Which of the films with (11-20) faces has the ionisation energy we want

Among 9 films with (11-20) faces, which one has an ionisation energy of 5.196 eV, within 0.070 eV? We calculate the ionisation energy one candidate at a time with PBEsol in Quantum ESPRESSO 7.5. To start with, this is the band gap of each candidate from earlier calculations:

| candidate | crystal structure | film | band gap (eV) |
|---|---|---|---|
| TiO2(11-20) | P6_222 | 9.5 Å | 3.0 |
| GaBSbAs(11-20) | R3m | 3.8 Å | 1.1 |
| TiSiC2(11-20) | P3m1 | 4.9 Å | 0.4 |
| MgCdSe2(11-20) | R3m | 8.5 Å | 1.9 |
| CdGeN2(11-20) | P3m1 | 6.6 Å | 0.2 |
| Y2ScInN4(11-20) | R3m | 6.7 Å | 1.1 |
| ScGaHgO4(11-20) | R3m | 8.3 Å | 1.6 |
| MgCd2O3(11-20) | P3m1 | 5.1 Å | 1.2 |
| GaInP2(11-20) | P3m1 | 10.0 Å | 1.3 |

So, going by earlier results for films with (11-20) faces, a larger band gap mostly means a higher ionisation energy, and that is how the candidate is chosen.

Our first pick is MgCd2O3(11-20). It comes out at 5.536 eV.

We're above the target, so we pick GaBSbAs(11-20), whose band gap of 1.1 eV is smaller. That gives 5.166 eV.

With that result, close to 5.196 eV, this crystal is the one the search was looking for.